**Maximum zone-centre phonon frequency without LO shift of AlCuPt2 (P4/mmm) as a function of strain along [001] under uniaxial stress**

At which strain along [001] under uniaxial stress does the maximum zone-centre phonon frequency without LO shift of AlCuPt2 (P4/mmm) reach 236.4 cm⁻¹, within 0.8 cm⁻¹? MACE-MPA-0 calculations in MACE answer this. The entries for this crystal cover 0, +1.2, +2.4 and +3.6 % and no other settings.

A first calculation at +1.2 % yields 242.3 cm⁻¹. Since the result exceeds the target and a single run cannot show the direction, +2.4 % is tried next. The result is 236.7 cm⁻¹. The result meets the target of 236.4 cm⁻¹ within the tolerance. The search is complete.